Selection of a crystal by Young's modulus from crystals of space group P6/mmm that contain boron

Among 13 crystals of space group P6/mmm that contain boron, one with a Young's modulus of 542.26 GPa, within 10.00 GPa, was sought. Candidates were calculated one after another with PET-OMat-S in UPET.

The mean nearest-neighbour distance of each candidate was known from earlier calculations and is listed below.

| candidate | mean nearest-neighbour distance (Å) |
|---|---|
| CeYCo6B4 | 2.23 |
| MoB2 | 1.97 |
| ZrAg3B2 | 2.44 |
| Ce2Pt3Ru3B4 | 2.29 |
| YB2 | 2.17 |
| ZrTi3B8 | 1.97 |
| Mg2WB6 | 1.98 |
| VB2 | 1.92 |
| Mg2CrB6 | 1.97 |
| WB2 | 1.98 |
| Mg2MoB6 | 1.98 |
| ScNi3B2 | 2.20 |
| YPt4B | 2.45 |

Earlier data on crystals of space group P6/mmm that contain boron linked a larger mean nearest-neighbour distance with a lower Young's modulus in most cases. This relation, limited to crystals of space group P6/mmm that contain boron, directed the search.

The search began with WB2, which gave 297.88 GPa.

Too low. A smaller mean nearest-neighbour distance was sought, and VB2, at 1.92 Å, gave 544.38 GPa.

This was the crystal sought, and the search for 542.26 GPa ended after two runs.